The aim is to find, among 13 films with (010) faces, one with a minimum direct gap of 0.571 eV within 0.100 eV. Candidates are calculated one at a time with LDA in SIESTA 5.4.2.

For each candidate, previous calculations provide the mean nearest-neighbour distance, as shown below.

```
candidate	crystal structure	film	mean nearest-neighbour distance (Å)
ZrO2(010)	–	8 Å, Zr at the surface	2.01
ZrSiN2F2(010)	–	7 Å, F at the surface	1.75
GeSnO4(010)	Cmmm	10.0 Å	1.94
Ca2SnO4(010)	Pbam	9.7 Å	2.12
K2PdO2(010)	Immm	7.9 Å	2.19
K2SCl2O5(010)	–	11 Å, S at the surface	1.79
Zn2SeS(010)	Pmc2_1	20.5 Å	2.34
Zr2HfO6(010)	–	8 Å, Hf at the surface	2.00
TaVO5(010)	P2_1/m	3.7 Å	1.76
PbTe(010)	–	8 Å, Te at the surface	3.08
Cd2SnO4(010)	Pbam	10.0 Å	2.10
KClO3(010)	–	11 Å, O at the surface	1.74
Zr3Si3Br2N6F4(010)	–	7 Å, Br at the surface	1.82
```

Earlier results for films with (010) faces show that those with a larger mean nearest-neighbour distance mostly have a smaller minimum direct gap. This guides the choice of candidates.

The first candidate is Zr2HfO6(010), whose minimum direct gap comes out as 2.322 eV.

Since the result is too high, Zn2SeS(010) is chosen next for its larger mean nearest-neighbour distance of 2.34 Å. The result is 1.810 eV.

As the value is above the target, PbTe(010) is tried next, having a larger mean nearest-neighbour distance (3.08 Å). It yields 0.536 eV.

With the target at 0.571 eV, this result is close enough, and the search concludes with this crystal.